Among 10 crystals of three elements, one with a minimum direct gap of 1.5 eV to within 0.1 eV is sought. Candidates are calculated one after another, using PBE in GPAW 26.7.0. Geometries were taken from a prior relaxation with PBEsol. The table below gives the known mean atomic mass of every candidate.

| candidate | structure | mean atomic mass (u) |
|---|---|---|
| GaInS3 | C2/m | 56.14 |
| NaLi3Se2 | Cmme | 33.63 |
| AlInO3 | R-3c | 37.96 |
| Zr3Si3N8 | C2 | 33.57 |
| KBeSb | P6_3/mmc | 56.62 |
| ZrSn3S8 | R-3m | 58.65 |
| Cu2GeO2 | C2/c | 46.34 |
| AgAsO2 | C2 | 53.70 |
| Ga3InP4 | I-42m | 55.99 |
| CaAs2C | R-3m | 50.48 |

The selection relies on a trend seen in earlier results for crystals of three elements: a higher mean atomic mass mostly accompanies a smaller minimum direct gap.

For the first candidate, AgAsO2, the minimum direct gap comes out as 2.6 eV. Since the value exceeds the target, the search moves to a higher mean atomic mass and takes KBeSb (56.62 u). Its result is 1.3 eV. A linear estimate from the last two results puts the target near a mean atomic mass of 56.17 u. The nearest remaining candidate is GaInS3 (56.14 u), which yields 0.3 eV. Contrary to expectation from the mean atomic mass, the result for GaInS3 is further from the target. The search proceeds with the remaining candidates. With the value too low, the next choice is Ga3InP4, whose mean atomic mass of 55.99 u is lower. The calculation gives 1.5 eV. This lies within the tolerance, which identifies this crystal as the one sought.